The question is which biaxial strain in the (0001) plane gives Zn5Hg2SeS6 (R3m) a density of 5.62 g/cm³, within 0.01 g/cm³. Runs at several settings with WC in SIESTA answer it. For reference, the available settings are -2.25, -1.5, -0.75 and 0 %, and no others.

At -0.75 %, the first calculation yields 5.53 g/cm³. A value that is too low calls for a change of setting, and stretching a crystal usually lowers its density. The next choice is -1.5 %, with a result of 5.58 g/cm³. A linear estimate from the last two runs puts the target near -2.10 %. The closest setting that can be used is -2.25 %, and it gives 5.64 g/cm³. No setting meets the target of 5.62 g/cm³. The neighbouring settings -2.25 % and -1.5 % give results on either side of it, and both fall outside the tolerance. Of these, -2.25 % comes closest at 5.64 g/cm³. Interpolating linearly, the target would be reached at about -2.00 %.

The following table gathers these runs in the sequence in which they were performed.

```
strain (%)	density (g/cm³)
-0.75	5.53
-1.5	5.58
-2.25	5.64
```